The aim is the share of In replaced by Ga that brings the lattice parameter c of ScInN2 (P3m1) to 5.449 Å, within 0.010 Å. Calculations with r2SCAN+D3(BJ) in the unnamed code answer this. The accessible settings are limited to 0, 33.3, 66.7 and 100 %.

The first run, at 66.7 %, gives 5.259 Å. Too low, but with one run the direction is unknown. A second run at 33.3 % gives 5.317 Å.

The last step went the right way but not far enough, so the next run is at 0 %, further on. It gives 5.454 Å. The target is met at 0 %, with 5.454 Å, after three runs. Exactly 5.449 Å corresponds, by interpolation between runs, to about 1.2 %.